We search for the pressure at which the density of Ni2Pt3Si3Ge2 (Cmmm) reaches 10.930 g/cm³ within 0.050 g/cm³, computing each run with PBE+D3(BJ) in GPAW 26.7.0. We restrict the calculations to the settings 0, 4, 8 and 16 GPa, since the setup admits no others.

Starting at 16 GPa, we find 11.718 g/cm³.

The current value is too high. Since pressure raises the density, the search moves to 4 GPa, which gives 10.943 g/cm³. That meets the tolerance, so no further run is needed.